Screening crystals of space group P2/m by Young's modulus

Among 8 crystals of space group P2/m, we search for one whose Young's modulus is 55 GPa within 10 GPa. The candidates are calculated one by one with PET-MAD-S 1.6, using UPET.

For each candidate, the mean nearest-neighbour distance from earlier calculations is listed here.

| candidate | mean nearest-neighbour distance (Å) |
|---|---|
| ZrHfTi2N4 | 2.1820 |
| ScAl2InN4 | 2.1083 |
| TiTaRe2 | 2.6901 |
| Cs5RbI6 | 3.9340 |
| CuAu3Bi4 | 2.8198 |
| Cs5RbCl6 | 3.5272 |
| Cs5RbBr6 | 3.6931 |
| YScAl2N4 | 2.1413 |

In crystals of space group P2/m, as earlier results show, the Young's modulus mostly decreases as the mean nearest-neighbour distance becomes larger. This served as our guide in the search.

First we calculate Cs5RbBr6 and obtain 24 GPa. The result is below the target. We therefore pick Cs5RbCl6, whose mean nearest-neighbour distance is smaller at 3.5272 Å, and obtain 31 GPa. A straight-line estimate through the latest two results gives a mean nearest-neighbour distance of about 2.9584 Å. Of the candidates not yet calculated, CuAu3Bi4 lies nearest, at 2.8198 Å, and yields 52 GPa. Since this crystal meets the target, we stop here.